Aim: among 12 crystals that contain gallium, find one with an effective electron mass of 0.34 mₑ, within 0.02 mₑ. Candidates are calculated one by one with LDA in Quantum ESPRESSO. Before these calculations, each structure was relaxed with PBEsol.

Band gap of each candidate, from earlier calculations:

| candidate | band gap (eV) |
|---|---|
| ScGaN2 (R-3m) | 1.34 |
| AlGaCu2Se4 (I-4) | 0.41 |
| ScGaSi2O7 (C2) | 4.09 |
| GaB3P4 (P-43m) | 0.33 |
| LaGaO3 (R-3c) | 3.65 |
| GaInO3 (P6_3/mmc) | 1.49 |
| AlGa2InAs4 (Pm) | 0.30 |
| AlGa2B3N6 (P31m) | 3.72 |
| ScGaInN3 (Imm2) | 1.10 |
| Ga3AsP2O12 (C2) | 3.70 |
| Sc2AlGaO6 (R3) | 4.31 |
| Al2GaN3 (P-3m1) | 2.74 |

For crystals that contain gallium, band gap and effective electron mass have mostly risen together in earlier results: a larger band gap, a larger effective electron mass. Candidates are picked accordingly.

First run on AlGaCu2Se4: 0.06 mₑ. A larger band gap should raise the result. Candidate ScGaInN3 (1.10 eV) gives 0.21 mₑ. A straight line through the last two results puts the target at a band gap of about 1.70 eV. Nearest among those left: GaInO3 (1.49 eV), giving 0.19 mₑ. The value for GaInO3 went the wrong way. The band gap is evidently not the only factor. Since the value is below the target, Al2GaN3 follows, with its larger band gap of 2.74 eV. It gives 0.35 mₑ. This crystal is the one sought. Search complete.